Which of these 9 crystals of space group P4/mmm has a mean nearest-neighbour distance of 2.5358 Å, to within 0.0200 Å? We work through them one at a time with PET-OMat-S in UPET. The table below lists the mean atomic mass of each candidate, which is already known.

| candidate | mean atomic mass (u) |
|---|---|
| CsPb4As3 | 148.31 |
| TaIr | 186.58 |
| Ga2IrRu | 108.18 |
| TiNi2W | 87.27 |
| La2In8Ir | 126.24 |
| AlNi6Pd | 60.70 |
| TiAl5Ir | 53.57 |
| VCo4Ru5 | 79.20 |
| Al2NiCu | 44.05 |

Earlier results tell us that for crystals of space group P4/mmm, the mean nearest-neighbour distance is mostly larger when the mean atomic mass is higher. That guides the choice here.

The first candidate is CsPb4As3. Its mean nearest-neighbour distance comes out as 3.1722 Å. That is too high, so next we take a crystal with a lower mean atomic mass: Al2NiCu, whose mean atomic mass is 44.05 u. It gives 2.5190 Å. The result lies within the tolerance, so this crystal is the one we wanted.